Adjustment of strain along [11-20] under uniaxial stress to reach a prescribed density for Zr2HfN3 (P-3m1)

Sought is the strain along [11-20] under uniaxial stress at which Zr2HfN3 (P-3m1) has a density of 9.414 g/cm³, within 0.004 g/cm³. Calculations with r2SCAN in VASP are used. The settings available for runs are limited to -0.5, 0, +0.5 and +1 %.

Starting at 0 %, the result is 9.387 g/cm³. It is known that stretching a crystal usually lowers its density. With the current value too low, -0.5 % was therefore chosen next, and 9.415 g/cm³ was obtained.

The target is met at -0.5 % with 9.415 g/cm³. In all, two runs were made. An exact 9.414 g/cm³ would correspond to about -0.482 %, as interpolated between the runs.